I looked for the pressure that brings the volume per atom of Ti2V2AlN3 (P6_3mc) to 9.931 Å³, within 0.030 Å³, using PET-OMAD-S in UPET 0.3.1 and trying one setting after another. The settings open to us are 0, 4, 8 and 12 GPa, and no other values can be run.

My starting point was 0 GPa, and the result there was 10.473 Å³.

Since the value was too high and pressure lowers the volume per atom, the sensible next step was 4 GPa. It gave 10.276 Å³.

On a straight line through the previous two points the target falls at about 11.0 GPa. Taking the nearest setting, 12 GPa, gave 9.940 Å³.

Since this lies within the tolerance, the search was complete after three runs.